We look for the biaxial strain in the (0001) plane that brings the density of SiGe4SnN8 (R3m) to 6.49 g/cm³, to within 0.01 g/cm³, calculating with PBEsol in the unnamed code. Only the settings -1, -0.5, 0, +0.5 and +1 % were available for the calculations.

Our first run is at 0 %, and it comes out at 6.38 g/cm³. The value so far is too low. Since stretching a crystal usually lowers its density, the next setting should lie on the side that corrects this, so we try -0.5 %, which gives 6.44 g/cm³. The straight line through the last two points meets the target at roughly -0.92 %. At -1 %, the closest available setting, the result is 6.49 g/cm³. The result is within the tolerance, so the search is complete after three runs in total.